**Finding the share of Cd replaced by Hg that gives ZnCd4Te5 (Cm) a desired volume per atom**

Calculations with Stillinger-Weber in LAMMPS are used to determine the share of Cd replaced by Hg at which ZnCd4Te5 (Cm) reaches a volume per atom of 32.611 Å³, allowing a deviation of 0.010 Å³. Calculations are available only at 0, 25, 62.5, 87.5 and 100 %, so the answer can be given only in terms of these settings.

Starting at 87.5 %, the first run returns 32.581 Å³. Since the result is too low and the direction of change is not yet known, a second run is carried out at 25 %, which yields 32.722 Å³. A linear estimate based on the last two runs puts the target near 74 %. Since the closest setting available is 62.5 %, the run is made there, with a result of 32.638 Å³. The search ends without a setting that meets the tolerance. The target of 32.611 Å³ lies between the results at the neighbouring settings 62.5 % and 87.5 %, yet neither comes close enough, the nearer being 62.5 % with 32.638 Å³. A straight line between the two results would reach the target at about 74 %.